The search covers 8 crystals that contain nitrogen, and ends when a candidate with a formation energy of −1.229 eV/atom, within 0.050 eV/atom, is found. Each PBE calculation is done in VASP. Each candidate's volume per atom is already known from earlier work and is given in the table below.

```
candidate     structure  volume per atom (Å³)
Ga2BiN3            P3m1                14.395
Mg4SiGe2SnN8         P1                12.266
TlMo3N            Pm-3m                14.807
Hf2MoN3            Immm                11.208
ScInPN             P3m1                19.845
ZrGe2N4             R3m                11.709
Mg2SiSnN4            C2                12.457
Ti3CrN4           P-6m2                 9.448
```

In earlier results for crystals that contain nitrogen, those with a larger volume per atom have mostly had a higher formation energy. This trend, which holds for crystals that contain nitrogen, is used to guide the choice.

The first calculation, for TlMo3N, gives a formation energy of 0.135 eV/atom. The result exceeds the target, so a crystal with a smaller volume per atom is needed. Hf2MoN3, with 11.208 Å³, gives −1.263 eV/atom. This is the crystal that matches −1.229 eV/atom, so the search finishes here.